The aim here is a transverse strain of -0.609 % for AlInP2 (R3m), to within 0.060 %, by adjusting the strain along [11-20] under uniaxial stress. Each trial is a calculation with r2SCAN in the unnamed code. The calculations can only be carried out at a fixed set of settings, namely -2.4, -1.2, +1.2 and +2.4 %.

Starting at +1.2 %, the calculation returns -0.314 %. With the current result too high, physics offers a clear hint: a crystal that is stretched in one direction usually shrinks across it. Following that hint, the search moves to +2.4 %, which gives -0.632 %. The target of -0.609 % has now been reached closely enough, and the search finishes after two runs. An interpolation between the runs suggests that the value would be exactly -0.609 % at about +2.31 %.